### Selection among crystals of three elements by minimum direct gap

This entry searches 8 crystals of three elements for a minimum direct gap of 2.677 eV. A deviation of 0.050 eV is accepted. Each candidate is calculated in turn with PBE0 in VASP 6.6.1. Before these calculations, all structures were relaxed with rVV10.

The mean atomic mass of each candidate is already known. The table lists it.

```
candidate  structure  mean atomic mass (u)
Cr3WO12           Pm                    33
WMoS4          P-6m2                    68
WMoTe4         P-6m2                   132
WMoSe4         P-6m2                    99
Sc2Ge2Se5      P-3m1                    70
GeSnC2         P-6m2                    54
Sc2Ge2Te5      P-3m1                    97
GeSiC2         P-6m2                    31
```

For crystals of three elements, the mean atomic mass and the minimum direct gap tend to move in opposite directions. A higher mean atomic mass usually means a smaller minimum direct gap. The search uses this pattern.

1. The first candidate is GeSiC2. Its minimum direct gap comes out as 3.114 eV.
2. This is above the target. The next candidate should have a higher mean atomic mass. The choice is GeSnC2 (54 u), which gives 2.739 eV.
3. The last two results, joined by a straight line, suggest a mean atomic mass of about 58 u. Among those left, WMoS4 (68 u) is closest, and it gives 2.672 eV.

The crystal matches the target within the tolerance. No further candidates are needed.